### Matching a required formation energy within crystals that contain aluminium

The search covers 10 crystals that contain aluminium. Target: a formation energy of -0.43 eV/atom, tolerance 0.03 eV/atom. Each candidate is calculated separately with PBEsol in VASP.

Known mean nearest-neighbour distances of the candidates, from earlier calculations, are as follows.

```
candidate          mean nearest-neighbour distance (Å)
YAlInSb3 (I4mm)                                   2.87
Al3Ga4N7 (R3m)                                    1.91
Ti4AlSi3 (I4/mmm)                                 2.72
Al5CoNi3Cu (P4mm)                                 2.48
Al2InBP4 (Cm)                                     2.20
Al5AsP4 (I-4)                                     2.38
Sc2AlGa3N6 (P2/m)                                 2.12
Al2O3 (C2/c)                                      1.79
Al4SbAs2P (I-4)                                   2.45
Al3Ga2InN6 (P1)                                   1.92
```

For crystals that contain aluminium, earlier results show that those with a larger mean nearest-neighbour distance mostly have a higher formation energy. The next candidate is chosen on this basis. The first candidate is Al3Ga4N7, with a formation energy of -0.99 eV/atom. Since the value falls short of the target, Al2InBP4 is chosen next for its larger mean nearest-neighbour distance of 2.20 Å. Result: -0.21 eV/atom. Joining the last two results by a straight line gives a mean nearest-neighbour distance of roughly 2.12 Å for the target. The closest candidate left is Sc2AlGa3N6, with 2.12 Å. It gives -0.94 eV/atom. Search closed without a match. The results so far and the search rule place the wanted crystal at a mean nearest-neighbour distance between 2.12 Å and 2.20 Å. None of the untried candidates falls in that interval. Closest result: Al2InBP4, at -0.21 eV/atom.